Goal: which of 15 crystals that contain calcium has an effective electron mass of 0.60 mₑ, within 0.03 mₑ? Effective electron mass calculated one candidate at a time, with LDA in GPAW 26.7.0.

Below is the band gap for every candidate, taken from earlier calculations.

| candidate | band gap (eV) |
|---|---|
| CaZn2O3 (P3m1) | 1.2 |
| Ca4SiI4 (P-43m) | 0.5 |
| CaZnO2 (P-4m2) | 1.7 |
| CaMgO2 (R-3m) | 4.3 |
| Ca3AsN (Pm-3m) | 0.6 |
| CaMg2C3N6 (C2/m) | 3.6 |
| CaZn2P2 (P-3m1) | 0.6 |
| Ca2ZrPbO6 (P4/mmm) | 2.4 |
| CaAl2C2 (P-3m1) | 0.8 |
| NaCaP (P-62m) | 1.3 |
| Ba2SrCaTi4O12 (Imm2) | 2.0 |
| CaZrO3 (cubic perovskite) | 3.3 |
| Ca3PN (Pm-3m) | 0.6 |
| BaCaSn2O6 (P4/mmm) | 1.5 |
| BaCaFeH6 (F-43m) | 1.1 |

Earlier results on crystals that contain calcium: band gap and effective electron mass mostly rise together. A larger band gap usually means a larger effective electron mass. This guides which candidate to try.

Started with CaMg2C3N6. Got 0.85 mₑ. The value is too high. With a smaller band gap of 2.0 eV, Ba2SrCaTi4O12 is next and gives 0.59 mₑ. That matches the target of 0.60 mₑ. This is the crystal we looked for.